Which of 12 films that contain aluminium has a band gap of 0.7 eV, within 0.1 eV? The band gap is calculated with r2SCAN in GPAW 26.7.0, one candidate at a time.

From earlier calculations, the mean nearest-neighbour distance is available for every candidate. These values are tabulated below.

```json
[
  {"candidate": "LuAl3(0001)", "crystal structure": "P6_3/mmc", "film": "6.9 Å", "mean nearest-neighbour distance (Å)": 2.7940},
  {"candidate": "TiAl(101)", "crystal structure": "P4/mmm", "film": "11.5 Å", "mean nearest-neighbour distance (Å)": 2.7799},
  {"candidate": "AlP(110)", "crystal structure": "zinc blende", "film": "5.8 Å", "mean nearest-neighbour distance (Å)": 2.3376},
  {"candidate": "Ga3AlAs4(11-20)", "crystal structure": "P3m1", "film": "4.0 Å", "mean nearest-neighbour distance (Å)": 2.3943},
  {"candidate": "AlAgO2(010)", "crystal structure": "Pna2_1", "film": "6.9 Å", "mean nearest-neighbour distance (Å)": 1.8597},
  {"candidate": "AlGa4As5(100)", "crystal structure": "Imm2", "film": "4.0 Å", "mean nearest-neighbour distance (Å)": 2.3931},
  {"candidate": "Al2Au(111)", "crystal structure": "antifluorite", "film": "3.5 Å", "mean nearest-neighbour distance (Å)": 2.5150},
  {"candidate": "Al3As2P(010)", "crystal structure": "Imm2", "film": "11.9 Å", "mean nearest-neighbour distance (Å)": 2.3910},
  {"candidate": "Al2InAs3(11-20)", "crystal structure": "P3m1", "film": "6.2 Å", "mean nearest-neighbour distance (Å)": 2.4689},
  {"candidate": "AlAs(11-20)", "crystal structure": "wurtzite", "film": "14.0 Å", "mean nearest-neighbour distance (Å)": 2.4358},
  {"candidate": "AlInAs2(10-10)", "crystal structure": "P-3m1", "film": "6.7 Å", "mean nearest-neighbour distance (Å)": 2.6566},
  {"candidate": "NaAlSi(100)", "crystal structure": "P4/nmm", "film": "8.2 Å", "mean nearest-neighbour distance (Å)": 2.6951}
]
```

Among films that contain aluminium, earlier results indicate that a larger mean nearest-neighbour distance mostly goes with a smaller band gap. The choice of candidates was guided by this.

AlInAs2(10-10) is calculated first: 0.0 eV.

To raise the value, AlAs(11-20) is calculated (mean nearest-neighbour distance 2.4358 Å, smaller): 1.8 eV.

The target corresponds, by a straight line through the two latest results, to a mean nearest-neighbour distance of about 2.5707 Å. Al2Au(111) is closest at 2.5150 Å. It gives 0.0 eV.

By the linear estimate, the mean nearest-neighbour distance should be about 2.4842 Å. Nearest among the remaining crystals: Al2InAs3(11-20), 2.4689 Å, giving 0.8 eV.

This crystal is the one sought, and the search ends here.